The aim of this numerical experiment is to find, among 14 crystals that contain zirconium, one whose c-axis phonon-limited resistivity at 300 K is 73.62 μΩ cm within 5.00 μΩ cm. The c-axis phonon-limited resistivity at 300 K is calculated with PBEsol in the unnamed plane-wave code, one candidate at a time.

The table below gives, for each candidate, the Drude plasma energy obtained in earlier calculations.

```
candidate  structure  Drude plasma energy (eV)
ZrTaN         P4/nmm                     5.260
ZrGa3         I4/mmm                     5.104
Zr2CN         P4/mmm                     6.092
Zr3C2N         P-3m1                     5.166
ZrMoC         I4_1md                     2.751
ZrTiGe        P4/nmm                     3.632
Zr2Ga         I4/mcm                     4.005
ZrAs       NiAs type                     3.800
Zr2Ni         I4/mcm                     3.448
ZrHfN2         P-6m2                     5.024
Zr2PdSb3       P-4m2                     3.750
ZrHfCO        P4/mmm                     6.910
ZrHfAlN3        I4mm                     5.510
ZrTaV2Ge2       P4mm                     3.626
```

Earlier results for crystals that contain zirconium show that those with a higher Drude plasma energy mostly have a lower c-axis phonon-limited resistivity at 300 K, and this guides the choice of the next candidate. As the first candidate we take ZrAs. Its c-axis phonon-limited resistivity at 300 K comes out at 26.36 μΩ cm. Since the result lies below the target, we turn to a crystal with a lower Drude plasma energy, namely ZrMoC at 2.751 eV. It gives 123.41 μΩ cm. From the last two results on a straight line, the target lies at about 3.289 eV in Drude plasma energy. The run on Zr2Ni (3.448 eV) gives 72.25 μΩ cm. This crystal thus meets the target within the tolerance, which concludes the search after three runs.